Goal: find, among 11 crystals that contain gold, a crystal whose maximum zone-centre phonon frequency without LO shift is within 8.0 cm⁻¹ of 349.1 cm⁻¹. The maximum zone-centre phonon frequency without LO shift of each candidate is calculated separately with PBEsol in VASP. The candidates and their mean nearest-neighbour distances, as obtained in earlier calculations, are as follows.

```json
[
  {"candidate": "Au3Pd", "structure": "I4/mmm", "mean nearest-neighbour distance (Å)": 2.835},
  {"candidate": "LaAuSb2", "structure": "P4/nmm", "mean nearest-neighbour distance (Å)": 3.009},
  {"candidate": "GaAuS2", "structure": "I-42d", "mean nearest-neighbour distance (Å)": 2.341},
  {"candidate": "RbAuSe", "structure": "Cmcm", "mean nearest-neighbour distance (Å)": 2.760},
  {"candidate": "LiAu3O2", "structure": "R-3m", "mean nearest-neighbour distance (Å)": 1.927},
  {"candidate": "Cs2AgAuCl6", "structure": "I4/mmm", "mean nearest-neighbour distance (Å)": 2.598},
  {"candidate": "Zn3Au", "structure": "Cu3Au type", "mean nearest-neighbour distance (Å)": 2.745},
  {"candidate": "LiAuGe", "structure": "P6_3/mmc", "mean nearest-neighbour distance (Å)": 2.662},
  {"candidate": "InCd2AuSe4", "structure": "I-42m", "mean nearest-neighbour distance (Å)": 2.602},
  {"candidate": "Ni2Au", "structure": "I4/mmm", "mean nearest-neighbour distance (Å)": 2.474},
  {"candidate": "InAgAu2", "structure": "I-4m2", "mean nearest-neighbour distance (Å)": 2.887}
]
```

Earlier results show a trend for crystals that contain gold. Those whose mean nearest-neighbour distance is larger mostly have a lower maximum zone-centre phonon frequency without LO shift, and this guides the selection. For Cs2AgAuCl6, the first candidate, the maximum zone-centre phonon frequency without LO shift comes out at 323.0 cm⁻¹. Below target, so the search moves to Ni2Au, with a smaller mean nearest-neighbour distance (2.474 Å), and obtains 236.2 cm⁻¹. The result for Ni2Au moved away from the target, against the rule of thumb, so the mean nearest-neighbour distance is not all that counts. The search continues. To bring the value up, GaAuS2 is chosen for its smaller mean nearest-neighbour distance of 2.341 Å. It yields 346.0 cm⁻¹. The search therefore ends: this is the crystal sought.